The question is which of 8 films that contain zinc has a surface energy of 1.08 J/m², within 0.05 J/m². We calculate the surface energy one candidate at a time, with HSE06 in the unnamed plane-wave code.

For each candidate the mean nearest-neighbour distance is known from earlier calculations, and the values are as follows.

| candidate | crystal structure | film | mean nearest-neighbour distance (Å) |
|---|---|---|---|
| SrZnO2(010) | Pnma | 5.0 Å | 1.9977 |
| Mg2ZnCdSe4(100) | I-42m | 11.8 Å | 2.4460 |
| MgZnTe2(110) | I-42d | 11.1 Å | 2.6593 |
| Y2ZnNiO6(11-20) | R-3 | 5.4 Å | 1.9226 |
| ZnAlNO(100) | Pca2_1 | 8.2 Å | 1.8119 |
| Mg2ZnSe2S(100) | Cmc2_1 | 6.2 Å | 2.4477 |
| HgZnTe2(110) | I-42d | 13.4 Å | 2.6738 |
| ZnInAsSe(11-20) | R3m | 16.7 Å | 2.4964 |

We are guided by earlier results for films that contain zinc, in which those with a larger mean nearest-neighbour distance mostly show a lower surface energy.

The search begins with SrZnO2(010), whose surface energy turns out to be 1.46 J/m². Since the value is too high, we pick a candidate with a larger mean nearest-neighbour distance. That is Mg2ZnCdSe4(100), at 2.4460 Å, which yields 1.06 J/m². The search is complete after two runs, since this crystal meets the requirement.